# Selection of a crystal with a target volume per atom from crystals that contain nickel

A volume per atom of 12.7 Å³, within 0.1 Å³, is the target of this search among 12 crystals that contain nickel. For each candidate, the volume per atom is obtained from a separate EAM calculation in LAMMPS 22 Jul 2025. For all candidates, the mean atomic mass is available in advance, as listed below.

| candidate | structure | mean atomic mass (u) |
|---|---|---|
| FeNi | Fd-3m | 57.27 |
| Fe2NiPt | Pmm2 | 91.37 |
| Co3Ni | P-6m2 | 58.87 |
| Fe2CoNi2 | I4mm | 57.60 |
| NiAg4 | I4/m | 98.03 |
| Ni2PdPt | Pmm2 | 104.72 |
| CoNiPd4 | P4/nmm | 90.55 |
| Co2NiPt | Cmmm | 92.91 |
| Fe7Co4Ni3 | P4/mmm | 57.34 |
| Fe3Co2Ni7 | Pmm2 | 58.02 |
| FeNi2Pt3 | P2/m | 126.41 |
| NiCu2Au | P2/m | 95.69 |

Earlier results for crystals that contain nickel show that those with a higher mean atomic mass mostly have a larger volume per atom. This is used to guide the choice of candidates. The calculation of Co2NiPt is carried out first and gives 11.8 Å³. This result is below the target, so a crystal with a higher mean atomic mass is taken next: Ni2PdPt, whose mean atomic mass is 104.72 u. It gives 12.7 Å³. With this result inside the tolerance, the crystal is identified as the one sought, after two runs.